# Matching a wanted effective electron mass across crystals that contain indium

Among 12 crystals that contain indium, the aim is to find a crystal with an effective electron mass of 0.546 mₑ, within 0.020 mₑ. Each candidate is calculated in turn, using r2SCAN in VASP. The geometries entering the workflow had already been relaxed using PBEsol, not the method of the property calculations.

Each candidate's minimum direct gap has been calculated before, and the table below summarizes these results.

| candidate | structure | minimum direct gap (eV) |
|---|---|---|
| AlGa4In2P7 | Imm2 | 1.640 |
| Rb2KInF6 | Fm-3m | 6.388 |
| YInN2 | P-4m2 | 1.859 |
| ScAl2InO6 | Cm | 4.260 |
| ScInN2 | Cm | 1.912 |
| ScGa2InO6 | P3m1 | 2.597 |
| CaInAs | P3m1 | 0.890 |
| AlIn2Sb2P | I-4m2 | 0.663 |
| Ga3In2As3P2 | Imm2 | 0.779 |
| InGaZnO4 | R3m | 1.719 |
| ScInN2 | Pmma | 1.489 |
| Sc2GaInO6 | R3 | 4.147 |

In earlier results for crystals that contain indium, crystals whose minimum direct gap is larger mostly have an effective electron mass that is larger, which serves as a guide for the selection.

1. The first candidate is CaInAs, whose effective electron mass comes out as 0.268 mₑ.
2. The result falls short of the target, so the search moves to Sc2GaInO6, whose minimum direct gap of 4.147 eV is larger. It gives 0.407 mₑ.
3. Since the result lies below the target, a crystal with a larger minimum direct gap is taken next: Rb2KInF6, at 6.388 eV, which gives 0.561 mₑ.

The result matches the target of 0.546 mₑ within the tolerance, so the search stops with this crystal.